## Tuning the transverse strain of ZnTe (wurtzite) by strain along [11-20] under uniaxial stress

We searched for the strain along [11-20] under uniaxial stress that brought the transverse strain of ZnTe (wurtzite) to -0.373 %, to within 0.050 %, using AM05 calculations in VASP. Only a fixed set of settings was available for the simulations: -2, -1, +1 and +2 %.

The search began at +1 %, which gave -0.265 %.

The value so far was too high. Since a crystal that is stretched in one direction usually shrinks across it, the next run used +2 %, which gave -0.535 %.

The target of -0.373 % lay between the results for +1 % and +2 %, two neighbouring settings, but neither came within the tolerance. The closer of the two was +1 %, at -0.265 %. A straight line between the two results reached the target at about +1.4 %.